Worked solution: matching the effective electron mass of CdCl2 (R-3m) by choice of number of layers

I search for the number of layers at which the effective electron mass of CdCl2 (R-3m) comes to 0.375 mₑ, accepting a deviation of 0.005 mₑ. Each run is a PBE+D3(BJ) calculation in VASP 6.6.1. For the calculations, I am limited to 1, 2, 3 and 5 layers.

My first calculation is at 3 layers, and the result is 0.394 mₑ. The value is above the target. To learn which direction lowers it, I run a second point at 2 layers and get 0.416 mₑ. This took the result further from the target. I go to 5 layers on the other side and obtain 0.378 mₑ. I am now within the tolerance of the target and stop after three runs.